This workflow looks for the pressure that brings the lattice parameter c of AlB2P3 (Cmcm) to 5.9262 Å, allowing a deviation of 0.0500 Å, and answers the question with rev-vdW-DF2 calculations in VASP. No runs can be made between the listed settings, which are 0, 1.5, 3 and 6 GPa.

Starting at 0 GPa, the workflow obtains 6.9292 Å.

The latest result is too high. The next setting is taken from the side indicated by the fact that pressure usually shortens the lattice parameters, so the search proceeds to 3 GPa, where the value is 6.3772 Å.

A straight line through the last two runs reaches the target at about 5.5 GPa. The nearest available setting is 6 GPa, which gives 5.9220 Å.

Since the result falls inside the tolerance, the search is complete after three runs.